### Locating a wanted elastic constant C44 among crystals of space group P6_3/mmc that contain nitrogen

Among 13 crystals of space group P6_3/mmc that contain nitrogen, which one has an elastic constant C44 of 95.1 GPa to within 7.0 GPa? I find out by calculating candidates one by one with PBEsol, in VASP.

Earlier calculations give the following values of volume per atom for the candidates.

```
candidate  volume per atom (Å³)
WN2                        9.44
ZnMoN2                     9.68
Ti3GaN2                   11.56
ScTi2N                    14.63
YN                        16.75
LaN                       20.92
CaMoN2                    11.05
Hf2AlN                    15.37
Ti3AlN2                   11.68
TiMoN2                     9.64
MoN2                       9.31
Hf2InN                    16.35
SrCuN                     14.82
```

The choice is guided by a trend seen earlier for crystals of space group P6_3/mmc that contain nitrogen. Where the volume per atom is larger, the elastic constant C44 is mostly lower.

1. For TiMoN2, the first candidate, the result is 236.9 GPa.
2. To bring the value down I take YN, whose volume per atom of 16.75 Å³ is larger. It yields 99.5 GPa.

This crystal fits 95.1 GPa, and it ends the search after two runs.